Among 16 crystals of space group C2/c that contain oxygen, a crystal is sought whose maximum zone-centre phonon frequency without LO shift lies within 70.00 cm⁻¹ of 888.46 cm⁻¹. The maximum zone-centre phonon frequency without LO shift is obtained candidate by candidate from MACE-MPA-0 calculations in MACE 0.3.16.

The candidates and their mean nearest-neighbour distances, as known from earlier calculations, are summarised below.

| candidate | mean nearest-neighbour distance (Å) |
|---|---|
| Cs4SnO4 | 2.42 |
| AgBiO2 | 2.26 |
| NaSbO2 | 2.08 |
| NaMgAlO3 | 1.91 |
| LaScO3 | 2.16 |
| CuAg2O3 | 2.00 |
| Y2C2N4O | 1.61 |
| CaAg2O2 | 2.13 |
| Au2GeO2 | 2.04 |
| Zn3As2O8 | 1.77 |
| FeH2SeO5 | 1.50 |
| LiBiO3 | 2.11 |
| ScGaO3 | 1.88 |
| RbBiO2 | 2.31 |
| Zn3Sb2O8 | 1.92 |
| Cu2GeO2 | 1.92 |

For crystals of space group C2/c that contain oxygen, a larger mean nearest-neighbour distance has mostly been accompanied by a lower maximum zone-centre phonon frequency without LO shift in earlier results. This relation is used to direct the search. The first candidate is ScGaO3, whose maximum zone-centre phonon frequency without LO shift comes out as 742.38 cm⁻¹. As the value is too low, the search moved to a smaller mean nearest-neighbour distance, taking Zn3As2O8 (1.77 Å). The outcome was 872.98 cm⁻¹. This crystal is therefore the one sought, and the search is concluded after two runs.